Finding a crystal with a chosen degree of spin polarisation near the Fermi level among crystals of space group P-3m1

Using PBEsol in GPAW, we calculate the degree of spin polarisation near the Fermi level of 11 crystals of space group P-3m1 one after the other until one of them comes within 3 % of 14 %. Structural relaxation was done beforehand with PBE. The mean atomic mass is known beforehand for all candidates and is given in the following table.

```json
[
  {"candidate": "AlCo3", "mean atomic mass (u)": 50.9},
  {"candidate": "Na2CoNiO4", "mean atomic mass (u)": 28.5},
  {"candidate": "Rb2MnAuCl6", "mean atomic mass (u)": 63.6},
  {"candidate": "CrAuTe2", "mean atomic mass (u)": 126.0},
  {"candidate": "NbMnSb2", "mean atomic mass (u)": 97.8},
  {"candidate": "NiCu3Pt2", "mean atomic mass (u)": 106.6},
  {"candidate": "Cs2BaTiS4", "mean atomic mass (u)": 72.4},
  {"candidate": "Ti2CrN3", "mean atomic mass (u)": 31.6},
  {"candidate": "Li2CoNiO4", "mean atomic mass (u)": 24.4},
  {"candidate": "NbMnBi2", "mean atomic mass (u)": 141.5},
  {"candidate": "MnCuTe2", "mean atomic mass (u)": 93.4}
]
```

In crystals of space group P-3m1, as earlier results show, the degree of spin polarisation near the Fermi level mostly decreases as the mean atomic mass becomes higher. This served as our guide in the search. We start with Li2CoNiO4, which gives 83 %. To bring the value down, we take NbMnBi2, which has a higher mean atomic mass (141.5 u). This gives 16 %. This is the crystal we were looking for, so the search ends here.